My aim was to find the share of Cd replaced by Ga for which the density of NaCd3 (Fm-3m) comes to 5.49 g/cm³ with an accuracy of 0.10 g/cm³. I did this with MACE-MPA-0 in MACE. My calculations are limited to the settings 0, 33.3, 66.7 and 100 %.

For a starting point I chose 33.3 %. This gave 5.83 g/cm³.

The first result was too high. To see which direction would bring it down, I also calculated at 100 % and got 4.72 g/cm³.

Using the last two runs for a linear estimate, I expected the target at roughly 54 %. At 66.7 %, the closest setting I had, the result was 5.27 g/cm³.

Neither 33.3 % nor 66.7 % gives a result within the tolerance of the target, although the target of 5.49 g/cm³ lies between their results and the two settings are neighbours. The best I could get was 5.27 g/cm³ with 66.7 %. A straight line between the two results reaches the target at roughly 54 %.